The search looks among 12 crystals that contain arsenic for one with a band gap of 5.330 eV, to within 0.100 eV. Candidates are calculated one after the other with HSEsol in the unnamed plane-wave code. All structures used here had previously been relaxed with PBE.

The candidates and their known mean atomic mass are as follows:

\begin{tabular}{lrr}
\hline
candidate & structure & mean atomic mass (u) \\
\hline
Ga5As2P3 & R3m & 59.14 \\
In5As2P3 & R3m & 81.69 \\
NaCaAsO4 & Pnma & 28.86 \\
GaIn3As4 & R3m & 89.23 \\
Al4GaAs4P & R3m & 50.83 \\
Ga3InSb2As2 & P3m1 & 89.67 \\
Al3AsP2 & Cmc2\_1 & 36.30 \\
AlGa2In3As3P3 & P31c & 69.05 \\
Al2In2Sb3As & R3m & 90.48 \\
Al2B2Sb3As & R3m & 64.47 \\
Zn2Ge2AsP3 & C2 & 55.48 \\
ZrCoAs & P4/nmm & 75.03 \\
\hline
\end{tabular}

The choice is guided by a trend seen in earlier results for crystals that contain arsenic: those with a higher mean atomic mass mostly show a smaller band gap. The calculation for Ga5As2P3, the first candidate, gives 1.663 eV. The result is below the target. The next candidate, Al3AsP2, has a lower mean atomic mass of 36.30 u and gives 2.497 eV. The value falls short of the target. Next is NaCaAsO4, which has a lower mean atomic mass (28.86 u), and it gives 5.368 eV. This crystal is the one that was looked for, so the search ends after three runs.